The biaxial strain in the (0001) plane is adjusted until the minimum direct gap of ZrSnSe4 (P-3m1) lies within 0.006 eV of 0.885 eV. Each run uses rev-vdW-DF2 as implemented in VASP. Structural relaxation preceded these calculations and was done with r2SCAN+D3(BJ). The search is restricted to -1, 0, +1 and +2 %, since runs are possible at these settings alone.

Starting at 0 %, the calculation returns 0.931 eV.

This value is too high. A single run does not show which way to go, so a second run is made at +2 %. It gives 1.000 eV.

A linear estimate puts the target at roughly -1.3 %. The nearest setting, -1 %, gives 0.881 eV.

With this result, the target of 0.885 eV is met within the tolerance. The search is complete.